# Which of the crystals of space group P-3m1 reaches a chosen volume per atom

Using PET-OMat-S in UPET 0.3.1, we calculate the volume per atom of 9 crystals of space group P-3m1 one after the other until one reaches 17.195 Å³ within 0.500 Å³.

The following table lists the mean atomic mass of each candidate, which is known beforehand.

```
candidate   mean atomic mass (u)
ZnPb2TeSe2                   128
VFe2N3                        34
Ti4BS2N                       35
Hf2P2S                        90
TiCrAlC                       35
Fe5CoSe6                      68
BaMg2P2                       50
Nb2Te                        104
Al2GaP3                       36
```

Earlier calculations on crystals of space group P-3m1 reveal a trend: the crystals with a higher mean atomic mass mostly show a larger volume per atom as well. The search follows this trend.

We take Fe5CoSe6 first and obtain a volume per atom of 16.436 Å³. Since the result falls short of the target, the next candidate has a higher mean atomic mass. We take Nb2Te (104 u) and find 20.547 Å³. This result is too high, so we turn to a crystal with a lower mean atomic mass: Hf2P2S, whose mean atomic mass is 90 u. It gives 18.734 Å³. After three runs, the search ends without a match. The results so far, together with the rule that guides the search, place the wanted crystal at a mean atomic mass between 68 u and 90 u, but none of the untried candidates falls in that range. The closest result belongs to Fe5CoSe6, at 16.436 Å³.